## Density of ScZnAlO4 (R3m) as a function of biaxial strain in the (0001) plane

The aim is the biaxial strain in the (0001) plane giving ScZnAlO4 (R3m) a density of 4.340 g/cm³, within 0.008 g/cm³, found by MACE-MPA-0 calculations in MACE. Results are available solely for -3, -2, -1 and 0 %.

The first run, at 0 %, gives 4.285 g/cm³. It is known that stretching a crystal usually lowers its density. As the value obtained so far is too low, -1 % is chosen next and yields 4.335 g/cm³. The result matches the target of 4.340 g/cm³ within the tolerance, so the search ends after two runs.